I used WC in FLEUR MaX-R8.1 to find which of 11 crystals with the zinc-blende structure reaches an effective electron mass of 0.34 mₑ. The tolerance was 0.01 mₑ, and each run covered one candidate. The crystal structures had been relaxed beforehand with PBEsol, a different method from the one used here.

I looked up the minimum direct gap for each candidate in earlier calculations. The table below lists them.

| candidate | minimum direct gap (eV) |
|---|---|
| BeTe | 3.622 |
| MgSe | 2.497 |
| GaP | 1.774 |
| BN | 8.826 |
| BAs | 3.262 |
| BP | 3.409 |
| ZnS | 2.052 |
| GaAs | 0.363 |
| ZnSe | 1.207 |
| CdS | 0.977 |
| AlAs | 1.853 |

Earlier results tell us something about crystals with the zinc-blende structure. When the minimum direct gap is larger, the effective electron mass is mostly larger too. I relied on that.

CdS came first. Its effective electron mass is 0.11 mₑ.

That is too low. So the next candidate has a larger minimum direct gap: BP, at 3.409 eV. It gives 0.31 mₑ.

A straight line through the last two points suggests a minimum direct gap of about 3.774 eV. So I took BeTe, at 3.622 eV, the closest remaining match. That gives 0.34 mₑ.

This is the one. The search among the crystals stops here.